Setting the volume per atom of AlGaIn2P4 (R3m) by adjusting the biaxial strain in the (0001) plane

At which biaxial strain in the (0001) plane does the volume per atom of AlGaIn2P4 (R3m) reach 22.75 Å³, within 0.05 Å³? Calculations with PBEsol in VASP 6.6.1 answer this. Calculations can only be carried out at the following settings: -1.6, -0.8, 0, +0.8 and +1.6 %.

We start at +1.6 %. The result is 23.31 Å³. The value so far is too high. Since stretching a crystal usually gives it more volume, the next setting to try is +0.8 %, which gives 23.04 Å³. A linear estimate based on the last two runs gives about -0.06 %. Running at the nearest setting, 0 %, yields 22.78 Å³. The search is therefore complete after three runs, with the result within the tolerance.

To close, the runs are gathered in one table, kept in the order in which they were made.

```
strain (%)  volume per atom (Å³)
1.6                        23.31
0.8                        23.04
0                          22.78
```